## Screening crystals of space group R3m that contain sulfur by minimum direct gap

Among 10 crystals of space group R3m that contain sulfur, we look for a minimum direct gap of 2.454 eV with a tolerance of 0.100 eV. The minimum direct gap of each candidate is calculated with GLLB-SC in GPAW, one at a time. The crystal structures were relaxed beforehand with a different method, PBE.

The mean atomic mass is known for all candidates and is given below.

| candidate | mean atomic mass (u) |
|---|---|
| Mg2SeS | 39.9 |
| SnPbSeS | 109.2 |
| Cd2SeS | 84.0 |
| ZnHgSeS | 94.3 |
| Ga2CS | 45.9 |
| CdPbSeS | 107.7 |
| MgCdS2 | 50.2 |
| ZnPbS2 | 84.2 |
| MgCdTeS | 74.1 |
| CdZnS2 | 60.5 |

For crystals of space group R3m that contain sulfur, earlier results give a useful rule: when the mean atomic mass is higher, the minimum direct gap is mostly smaller. The choice below follows this rule.

The first calculation is for MgCdS2 and gives 3.503 eV. Too high. Following the rule of thumb, we pick MgCdTeS, with a higher mean atomic mass of 74.1 u. The result is 2.022 eV. From the last two results, a straight line points to a mean atomic mass near 67.1 u. CdZnS2 is nearest among those left, with 60.5 u, and gives 2.488 eV. No further crystals need to be checked, because this result is within the tolerance. This crystal is the one that was looked for.